**Finding a target ionisation energy among films that contain phosphorus**

Search among 8 films that contain phosphorus for an ionisation energy of 6.094 eV, within 0.020 eV. Each ionisation energy is calculated separately, with LAK in VASP 6.6.1. A relaxation with PBEsol preceded these calculations. Earlier calculations give the band gap of each candidate:

```
candidate        crystal structure                    film  band gap (eV)
Al5Sb3P2(11-20)                  –  11 Å, P at the surface          1.804
AlP(10-10)                wurtzite                  13.4 Å          2.390
InP(110)                         –   8 Å, P at the surface          1.836
Ga4InP5(11-20)                 R3m                   3.9 Å          2.252
Mg3P2(11-20)                 P-3m1                   8.3 Å          1.596
AlIn4P5(11-20)                 R3m                   8.2 Å          1.889
AlIn2P3(010)                  Imm2                  18.2 Å          1.842
Ga5As4P(11-20)                 R3m                   6.0 Å          0.621
```

Earlier results for films that contain phosphorus show a trend. Those with a larger band gap mostly have a higher ionisation energy. This guides the choice.

Start with Ga4InP5(11-20). Result: 5.863 eV. The result is below the target. So the next pick is AlP(10-10), with a larger band gap of 2.390 eV. It gives 6.103 eV. That is close enough to 6.094 eV. This crystal is the answer.